We look for a crystal among 12 crystals that contain sulfur whose longitudinal speed of sound is 4.5 km/s, to within 0.1 km/s. Candidates are calculated one by one with PET-OMat-S in UPET 0.3.1. The table below gives the mean atomic mass of every candidate, which is known beforehand.

```
candidate     structure  mean atomic mass (u)
Hf6FeTeS            P-6                 142.9
SnPb5Se3S3         C2/m                 124.0
Zn5Se2S3          I-4m2                  58.1
Zn3CdHg2S6           P1                  75.2
MnRhS4           P2_1/c                  47.7
NiS           rock salt                  45.4
Cd4TeS3            Pmm2                  84.2
In2CdS4          spinel                  67.2
Pb2TeS             R-3m                 143.5
Ag2HgSnSe2S2         C2                  94.6
CdCuS2              R3m                  60.0
NbInCS              R3m                  62.9
```

Among crystals that contain sulfur, a higher mean atomic mass has mostly gone with a lower longitudinal speed of sound in earlier results. We use this to pick the next candidate.

First we calculate Zn3CdHg2S6, which gives 4.1 km/s.

Since the value falls short of the target, NbInCS was taken next because of its lower mean atomic mass of 62.9 u. The result is 4.5 km/s.

That matches the target of 4.5 km/s, so this crystal is the one sought.